I used LDA (VWN) in FLEUR to find which of 10 crystals that contain indium reaches a band gap of 2.55 eV. The tolerance was 0.08 eV, and each run covered one candidate. The structures were not relaxed with the method used here. That step was done with r2SCAN.

This table lists the known mean atomic mass of every candidate.

| candidate | structure | mean atomic mass (u) |
|---|---|---|
| Al2GaInP4 | Amm2 | 45 |
| InNi2 | P6_3/mmc | 77 |
| YInN2 | P2_1/m | 58 |
| In3AgAs2Te2 | P-4m2 | 107 |
| In2Ag9Sn | P-3m1 | 110 |
| RbInS2 | I4/mcm | 66 |
| InAg2AuPd | R3m | 127 |
| Ti3In | P6_3/mmc | 65 |
| AlInO3 | R-3 | 38 |
| GaInAg2S4 | I-42m | 66 |

Among crystals that contain indium, a higher mean atomic mass mostly goes with a smaller band gap. That is what earlier results show. It guided my choice here.

The first candidate is In3AgAs2Te2. Its band gap comes out as 0.00 eV. The value is too low. Next came AlInO3, with a lower mean atomic mass of 38 u. That gives 2.59 eV. So this is the crystal that meets 2.55 eV.